### Search for a target effective hole mass among crystals that contain phosphorus

For 11 crystals that contain phosphorus, the question is which one reaches an effective hole mass of 0.119 mₑ within 0.009 mₑ. One candidate after another is calculated with mBJ, using VASP. Before these calculations, all structures had been relaxed using r2SCAN. For each candidate, the minimum direct gap is known from earlier calculations and is given here.

```json
[
  {"candidate": "Mg3P2 (P-3m1)", "minimum direct gap (eV)": 2.7},
  {"candidate": "In2AsP (Pm)", "minimum direct gap (eV)": 1.0},
  {"candidate": "Al6GaP7 (Cm)", "minimum direct gap (eV)": 2.7},
  {"candidate": "Al4Ga2As3P3 (Pm)", "minimum direct gap (eV)": 2.1},
  {"candidate": "Al8In2Sb5P5 (Cm)", "minimum direct gap (eV)": 1.0},
  {"candidate": "Al4Ga2AsP5 (Cm)", "minimum direct gap (eV)": 2.3},
  {"candidate": "RbCdP (P4/nmm)", "minimum direct gap (eV)": 1.6},
  {"candidate": "ZnGeP2 (I-42d)", "minimum direct gap (eV)": 2.1},
  {"candidate": "B6AsP5 (Cm)", "minimum direct gap (eV)": 2.1},
  {"candidate": "Al2Ga2SbAs2P (Aem2)", "minimum direct gap (eV)": 1.6},
  {"candidate": "In2SbP (P-4m2)", "minimum direct gap (eV)": 0.4}
]
```

Among crystals that contain phosphorus, a larger minimum direct gap has mostly gone with a larger effective hole mass in earlier results. The choice of candidate follows this. As a starting point, B6AsP5 is calculated, giving an effective hole mass of 0.322 mₑ. The value is above the target. Moving to a smaller minimum direct gap, the search turns to In2AsP (1.0 eV), which gives 0.189 mₑ. Joining the last two results by a straight line gives a minimum direct gap of roughly 0.4 eV for the target. With a minimum direct gap of 0.4 eV, In2SbP is the closest of those left, and its result is 0.115 mₑ. This crystal is therefore the one sought, and the search ends.